We want to find the shear strain between [0001] and [11-20] at which InTlS2 (R-3m) has a minimum optical phonon frequency of 38.17 cm⁻¹, within 1.00 cm⁻¹. The runs are done with LDA, using CP2K 2026.2. We should keep in mind that runs can only be made at the following settings: 0, +2.25, +4.5 and +6.75 %.

We begin at +6.75 % and obtain 27.41 cm⁻¹. The first run used a setting at one end of the available range, and its value came out too low. Only settings on one side remain, so the next run uses +2.25 %. It gives 44.56 cm⁻¹. A straight line through the last two runs reaches the target at about +3.9 %. The nearest available setting is +4.5 %, and it gives 37.64 cm⁻¹. The result is close enough to the target of 38.17 cm⁻¹, and no further runs are needed.